We sought the biaxial strain in the (100) plane at which the strain normal to the plane of GeSnTeSe (Pmc2_1) reaches 0.5 %, within 0.1 %, using r2SCAN+rVV10 calculations in VASP. Runs are available at -2, -1, +1 and +2 % and at no other settings.

At −2 %, the calculated value is 1.1 %.

The current value is too high. As a crystal that is stretched in a plane usually gets thinner across it, the appropriate next setting is −1 %, and this yields 0.5 %.

This meets the target within the tolerance, and the search is therefore complete.